# GaAlSb2 (C2/m): adjusting the biaxial strain in the (001) plane to obtain a set mean nearest-neighbour distance

The question was at which biaxial strain in the (001) plane GaAlSb2 (C2/m) would have a mean nearest-neighbour distance of 2.8433 Å, to within 0.0030 Å. Calculations with r2SCAN in VASP were used to answer it. Runs were possible only at the settings -2, -1, 0, +1 and +2 %, so the calculations were limited to these values.

I started at -2 %, which gave 2.7919 Å.

At this point the value was too low. From physics, stretching a crystal usually moves its atoms apart. Following this, -1 % was run next and gave 2.8086 Å.

A linear estimate based on the last two runs gave about +1.1 %. The run at the nearest available setting, +1 %, gave 2.8415 Å.

As this was close enough to 2.8433 Å, the search was finished.